Finding the share of As replaced by P that gives LiZnAs (half-Heusler) the wanted Poisson's ratio

At which share of As replaced by P does the Poisson's ratio of LiZnAs (half-Heusler) reach 0.202, within 0.001? I answer this question with PBE calculations in the unnamed plane-wave code. The settings at which I am able to carry out runs are 0, 25, 50, 75 and 100 %.

The first run, at 100 %, gives 0.184. The first run sat at one end of the available settings and fell short. That leaves me settings on one side only. The next is 50 %, and it gives 0.193. I am moving the right way but have not arrived yet. The next run, at 25 %, gives 0.197. The last step went the right way but not far enough, so I go further, to 0 %. It gives 0.202. That is close enough to the target of 0.202, and I stop after four runs.